Which of 16 crystals that contain palladium reaches a mean nearest-neighbour distance of 2.536 Å, within 0.020 Å? We answer this with PBE in CP2K, calculating one candidate at a time.

The following table gives the known mean atomic mass for all candidates.

\begin{tabular}{lrr}
\hline
candidate & structure & mean atomic mass (u) \\
\hline
CoPd3Si2Ge2 & Pm & 72.5 \\
PdSb & P6\_3/mmc & 114.1 \\
Sr2PdTeO6 & I4/m & 50.5 \\
Ni3PdSi8 & P4/mmm & 42.3 \\
Pd2TeSe & P-6m2 & 104.9 \\
CoPdSiGe & Pmm2 & 66.5 \\
Ni2Pd2SiGe3 & Pm & 72.0 \\
LiPd2Ge & Heusler & 73.1 \\
PdPt3 & Cu3Au type & 172.9 \\
PdRu & P4/mmm & 103.7 \\
MnPd & CsCl type & 80.7 \\
CoPdPt2Si4 & Pm & 83.5 \\
ScPdSb & half-Heusler & 91.0 \\
Fe2PdPt & C2/m & 103.3 \\
CsKPdBr4 & Pmmm & 85.4 \\
CoPd3Si8 & R-3m & 50.2 \\
\hline
\end{tabular}

Among crystals that contain palladium, a higher mean atomic mass mostly goes with a larger mean nearest-neighbour distance, according to earlier results. The search uses this to pick candidates.

The search begins with MnPd, which gives 2.711 Å.

Since the value is too high, we move to a lower mean atomic mass and calculate Sr2PdTeO6 (50.5 u), which yields 2.152 Å.

The last two results, joined by a straight line, point to a mean atomic mass of about 71.2 u. Of the candidates left, Ni2Pd2SiGe3 lies closest with 72.0 u. It gives 2.401 Å.

The result falls short of the target. We pick LiPd2Ge, with a higher mean atomic mass of 73.1 u, and obtain 2.646 Å.

Too high, so we choose CoPd3Si2Ge2, whose mean atomic mass is lower at 72.5 u. Its result is 2.415 Å.

After five runs, the search stops with no crystal found. The results and the search rule place the mean atomic mass of the wanted crystal between 72.5 u and 73.1 u. No untried candidate lies in this interval. The nearest value comes from LiPd2Ge, with 2.646 Å.